Finding a crystal with a given effective electron mass among crystals that contain selenium

We have 13 crystals that contain selenium. We want one with an effective electron mass of 0.21 mₑ, give or take 0.01 mₑ. Each candidate is calculated separately with LDA in CP2K. We already know the minimum direct gap for every candidate from earlier calculations. Here they are.

| candidate | minimum direct gap (eV) |
|---|---|
| Ga6In2TeSe7 (P3m1) | 0.355 |
| GaSe (P6_3mc) | 0.763 |
| Zn3CdSeS3 (P3m1) | 1.242 |
| Mg7HgSe2S6 (Cm) | 1.751 |
| Zn5TeSe4 (I-4m2) | 0.984 |
| CdPbSeS (R3m) | 1.175 |
| Ga3Te2Se (C2/m) | 0.740 |
| Mo4Te4Se3S (Cm) | 0.969 |
| MgCdSeS (P3m1) | 1.162 |
| SnSeS (P1) | 0.858 |
| MgPbSe2 (R3m) | 1.707 |
| MgCd4Te3Se2 (I-4m2) | 0.669 |
| ZnCd2Te2Se (Imm2) | 0.537 |

Earlier results for crystals that contain selenium show a trend. Those with a larger minimum direct gap mostly have a larger effective electron mass. We use this to guide our choice.

Our first choice is SnSeS. For it we obtain 0.28 mₑ.

The target is lower than this. We move to a crystal with a smaller minimum direct gap. That is Ga3Te2Se, at 0.740 eV. The result is 0.21 mₑ.

This crystal fits. The search is over.